We seek the strain along [010] under uniaxial stress for which the calculated volume per atom of Ga2O3 (C2/m) equals 11.107 Å³ within 0.010 Å³. All runs use GFN1-xTB in tblite. Runs can be carried out at -3, -1.5, 0, +1.5 and +3 %, and at no other setting.

A first calculation at 0 % gives 11.183 Å³.

Result so far: too high. Physical basis for the next step: stretching a crystal usually gives it more volume. Next setting: -3 %, giving 11.041 Å³.

The last two results, joined by a straight line, meet the target at about -1.6 %. At -1.5 %, the available setting closest to this, the result is 11.108 Å³.

Since this value is within the tolerance, no further run is needed. In total, the search took three runs.